# Screening crystals of two elements by volume per atom

This search looked for a volume per atom of 18.3 Å³, within 0.6 Å³, among 14 crystals of two elements. The volume per atom was computed candidate by candidate with r2SCAN in VASP. The table below gives the known mean atomic mass of every candidate.

```
candidate           mean atomic mass (u)
Mo2C (Pbcn)                        67.97
HfS2 (CdI2 type)                   80.87
CaF2 (P4/mmm)                      26.02
Si3Sn (Fm-3m)                      50.74
GaC (wurtzite)                     40.87
CoSi (CsCl type)                   43.51
LuPt3 (Cu3Au type)                190.05
Zr3Si (Cu3Au type)                 75.44
MgTe (wurtzite)                    75.95
SiC2 (P-3m1)                       17.37
TiH (rock salt)                    24.44
ScCu (rock salt)                   54.25
Be3C2 (P-3m1)                      10.21
NiSb (CsCl type)                   90.23
```

The search drew on earlier results for crystals of two elements, in which a higher mean atomic mass mostly coincided with a larger volume per atom.

Candidate 1, CaF2, gave a volume per atom of 13.6 Å³. Too low. A higher mean atomic mass was sought, and Si3Sn, at 50.74 u, gave 18.0 Å³. With this result inside the tolerance, the crystal was identified and no further candidates were examined. The search used two runs.